Suppose we want the mean nearest-neighbour distance of AlCd3Ni3As (Pmm2) to be 2.5738 Å, within 0.0020 Å. At which pressure does this happen? We find out through calculations with PBE, run in CP2K. Only 0, 2.5, 5 and 7.5 GPa are available as settings for the runs, and any answer must be chosen from among them.

At 0 GPa, the starting point of the search, the result is 2.6125 Å.
Since the result so far is too high and since pressure usually brings the atoms closer together, the sensible next step is 2.5 GPa. Running it gives 2.5981 Å.
Using a straight line through the last two points, we estimate that the target lies at about 6.7 GPa. The run at 7.5 GPa, the nearest available setting, yields 2.5752 Å.
The result lies within the tolerance, which means the search is finished. Reaching 2.5738 Å took three runs.